**Finding a wanted entropy at 298 K among crystals that contain gold**

Which of 12 crystals that contain gold has an entropy at 298 K of 47.71 J/(K·mol of atoms), to within 0.60 J/(K·mol of atoms)? We calculate the entropy at 298 K one candidate at a time with PBEsol in VASP 6.6.1.

Here are the mean nearest-neighbour distances of the candidates, from calculations done before.

```
candidate   structure  mean nearest-neighbour distance (Å)
Zn2AgAu       Heusler                                 2.70
CdAu             Pmma                                 2.90
Mg2AgAu        P4/mmm                                 2.83
InAuPd2         P-3m1                                 2.74
TiInAu2       Heusler                                 2.84
ZrInAu2       Heusler                                 2.91
RbAuTe       P6_3/mmc                                 3.05
InAu3      Cu3Au type                                 2.94
K2AuP            Cmcm                                 2.83
SrAuO2         P4/mmm                                 2.25
LiAlAu2       Heusler                                 2.69
KAuSe            Cmcm                                 2.71
```

In earlier results for crystals that contain gold, a larger mean nearest-neighbour distance usually came with a higher entropy at 298 K. The search makes use of this. For InAuPd2, the first candidate, the entropy at 298 K is 42.45 J/(K·mol of atoms). The result is below the target. Next is ZrInAu2, with a larger mean nearest-neighbour distance of 2.91 Å, which gives 47.57 J/(K·mol of atoms). This is the crystal we were after, which ends the search after two runs.